We search 12 crystals that contain molybdenum for a formation energy of −0.9011 eV/atom, within 0.0300 eV/atom, calculating one candidate after another with PBE in Quantum ESPRESSO.

We already have the mean nearest-neighbour distance for all candidates from earlier calculations. Here they are.

\begin{tabular}{lrr}
\hline
candidate & structure & mean nearest-neighbour distance (Å) \\
\hline
RuMo2 & fluorite & 2.5846 \\
LaMoN3 & P4mm & 2.0144 \\
TiNbAlMo & F-43m & 2.7763 \\
TaWMo & Fmm2 & 2.7407 \\
ZrMo3N4 & P2/m & 2.1891 \\
TiMo4 & I4/m & 2.7269 \\
TaNbMo2 & Heusler & 2.7941 \\
Zr4Fe3Mo5 & C2/m & 2.7303 \\
CoNiMoSi6 & I4mm & 2.3415 \\
Zr2Nb2MoC5 & R-3m & 2.2583 \\
TiMoSiGe & P3m1 & 2.5912 \\
TaMoN2 & Pmm2 & 2.2024 \\
\hline
\end{tabular}

For crystals that contain molybdenum, earlier results point to a pattern: when the mean nearest-neighbour distance is larger, the formation energy is mostly higher as well. We choose candidates with that in mind.

Starting with TiMoSiGe, we get −0.3025 eV/atom.

Since that is too high, we choose TaMoN2, with a smaller mean nearest-neighbour distance of 2.2024 Å, and obtain −0.7512 eV/atom.

A linear estimate through the last two points suggests a mean nearest-neighbour distance near 2.0725 Å. LaMoN3, with 2.0144 Å, is the nearest candidate left, and it gives −0.8999 eV/atom.

That is close enough to −0.9011 eV/atom. This crystal is the answer, and the search took three runs.